Crystals that contain silicon: locating a crystal with a prescribed density

From 10 crystals that contain silicon, a crystal with a density of 8.174 g/cm³, within 0.200 g/cm³, was sought. Each candidate was calculated individually with PET-OMat-S+D3(BJ) in UPET. Known values of the mean atomic mass for all candidates were as follows.

| candidate | mean atomic mass (u) |
|---|---|
| Ti2NiPtSi2 (Pmc2_1) | 67.61 |
| Li4SiCS6 (C2) | 21.68 |
| MgZn2Si3N6 (Cm) | 26.95 |
| Si3Ge3N8 (P-6) | 29.59 |
| Mg2SiSnN4 (Pc) | 31.43 |
| Si2TeS3 (Cm) | 46.66 |
| ZrSiC2 (P6_3mc) | 35.83 |
| SiO2 (C2) | 20.03 |
| HfSiS (P4/nmm) | 79.55 |
| HfSi2O6 (C222) | 36.74 |

Candidates were selected using the trend found earlier for crystals that contain silicon: a higher mean atomic mass mostly came with a higher density.

For Li4SiCS6, the first crystal calculated, the result was 2.008 g/cm³. The result was too low, so a crystal with a higher mean atomic mass was chosen next: HfSiS, with a mean atomic mass of 79.55 u. It gave 8.168 g/cm³. This matched the target of 8.174 g/cm³ within the tolerance, so this crystal was the one being looked for.